Searching among crystals that contain copper for a crystal with a chosen bulk modulus

Target for this search: a bulk modulus of 131.6 GPa, within 4.0 GPa, among 8 crystals that contain copper. Candidates are calculated in turn with PET-OMat-S in UPET 0.3.1.

Each candidate's volume per atom, taken from earlier calculations, appears in the following table.

```
candidate     structure  volume per atom (Å³)
Ti4CoNiCu2       P2_1/m                 13.89
CaCu2GeSe4        I-42m                 24.61
Al4Cu5Ir           C2/m                 14.04
CuPdSn           I4/mmm                 17.14
Co3NiCu8Ag4        P3m1                 13.21
Al3In3Co2Cu2         Pm                 16.48
Co2NiCu4Pt         P4mm                 12.03
VCu3Se3S            R3m                 21.57
```

Guiding the choice is a rule from earlier results for crystals that contain copper: as volume per atom rises, bulk modulus mostly falls. For the first candidate, Al4Cu5Ir, the bulk modulus comes out at 121.4 GPa. Too low. Next is Co3NiCu8Ag4, whose volume per atom of 13.21 Å³ is smaller, with a result of 132.0 GPa. With this result the crystal that was looked for has been found.